The task was to find which of 10 crystals of four elements had a formation energy of −0.724 eV/atom, within 0.090 eV/atom. The formation energy was calculated with PBE in the unnamed plane-wave code for one candidate at a time.

The following table gives the mean nearest-neighbour distance of the candidates, which had been calculated earlier.

```json
[
  {"candidate": "Hf2Pt3Rh3B2 (P4mm)", "mean nearest-neighbour distance (Å)": 2.2194},
  {"candidate": "GeBi2Te2S2 (Imm2)", "mean nearest-neighbour distance (Å)": 2.7044},
  {"candidate": "GaInB2Sb4 (Cm)", "mean nearest-neighbour distance (Å)": 2.4320},
  {"candidate": "AlGaSbAs (P3m1)", "mean nearest-neighbour distance (Å)": 2.5561},
  {"candidate": "Si2Ge2PbC (P3m1)", "mean nearest-neighbour distance (Å)": 2.2886},
  {"candidate": "Al2GaInO6 (R3)", "mean nearest-neighbour distance (Å)": 1.9288},
  {"candidate": "NaCa2OsO6 (Fm-3m)", "mean nearest-neighbour distance (Å)": 2.0945},
  {"candidate": "PtRu3Si3Ge (Pm)", "mean nearest-neighbour distance (Å)": 2.4480},
  {"candidate": "MnFe2Ni7Pt2 (Pmm2)", "mean nearest-neighbour distance (Å)": 2.5217},
  {"candidate": "Ti2AlNi2P (R3m)", "mean nearest-neighbour distance (Å)": 2.3921}
]
```

Among crystals of four elements, a larger mean nearest-neighbour distance had mostly come with a higher formation energy in earlier results, so this trend was followed when picking candidates.

1. First, Al2GaInO6 was calculated, giving a formation energy of −2.282 eV/atom.
2. This was too low, so a crystal with a larger mean nearest-neighbour distance was chosen next: Ti2AlNi2P, whose mean nearest-neighbour distance was 2.3921 Å. It gave −0.686 eV/atom.

The result was within the tolerance, so this crystal was the one looked for.